This example searches among 10 crystals that contain palladium. The goal is a maximum atomic spin moment of 3.89 μB, within 0.10 μB. Each run calculates one candidate with PBEsol in Quantum ESPRESSO. The structures used here come from an earlier relaxation with PBE. We already know the density of states near the Fermi level of every candidate from earlier calculations. The values are as follows.

| candidate | structure | DOS within 0.2 eV of the Fermi level (states/eV per atom) |
|---|---|---|
| Ni2Pd | P6_3/mmc | 2.023 |
| MnPd2Ru | Pmmm | 1.117 |
| CoNi2Pd | Cmmm | 1.419 |
| Fe2PdPt | P4/mmm | 0.669 |
| MnCoCu3Pd3 | Pmm2 | 1.104 |
| NiPdPt2 | Pmmm | 1.627 |
| NiPd | R-3m | 1.679 |
| Ni2PdPt | P4/mmm | 1.553 |
| MnCoPd2 | Pmmm | 0.854 |
| CoNiPd | P-6m2 | 1.282 |

To choose, we look at earlier results for crystals that contain palladium. There, a smaller maximum atomic spin moment mostly goes with a higher density of states near the Fermi level.

Start with Ni2Pd. Its maximum atomic spin moment is 0.83 μB.

Too low. We move to a lower density of states near the Fermi level and choose MnCoCu3Pd3 (1.104 states/eV per atom). This gives 3.87 μB.

This is the crystal sought. We found it after two runs.